**Search among crystals that contain phosphorus for a prescribed effective electron mass**

SCAN calculations in GPAW are used to identify, among 8 crystals that contain phosphorus, a crystal whose effective electron mass equals 0.120 mₑ within 0.010 mₑ. One candidate is calculated at a time. All calculations were carried out on structures previously relaxed with PBE. Values of the minimum direct gap from earlier calculations are given below for all candidates.

```
candidate,minimum direct gap (eV)
Ga4AsP3 (Cm),1.556
Al3SbAsP (P3m1),0.971
Al2AsP (R3m),2.605
Ga8As7P (Cm),0.611
AlGa2AsP2 (P3m1),1.465
SrMg2P2 (P-3m1),2.678
AlGa2SbP2 (I-4m2),0.664
AlIn5P6 (P3m1),1.061
```

For crystals that contain phosphorus, it is known from earlier results that the effective electron mass is mostly larger where the minimum direct gap is larger. This relation is applied when candidates are chosen.

AlIn5P6 is calculated first and gives 0.084 mₑ. As the result is too low, AlGa2AsP2 is calculated next, its minimum direct gap of 1.465 eV being larger. It yields 0.118 mₑ. This crystal is therefore the one sought, and the search was ended after two runs.